We want the mean nearest-neighbour distance of SiGe (zinc blende) at 2.4088 Å, within 0.0020 Å, and need the biaxial strain in the (110) plane that gets us there. Method: PBE, program: GPAW. The available settings are limited to -1.2, 0, +1.2 and +2.4 %, and the answer must be sought among these.

Run 1 at 0 % gives 2.4303 Å. -1.2 % is the next setting to try, since the current value is too high and stretching a crystal usually moves its atoms apart. It comes out at 2.4086 Å. Close enough to 2.4088 Å, so we're done. By interpolation between runs, 2.4088 Å exactly would sit at about -1.19 %.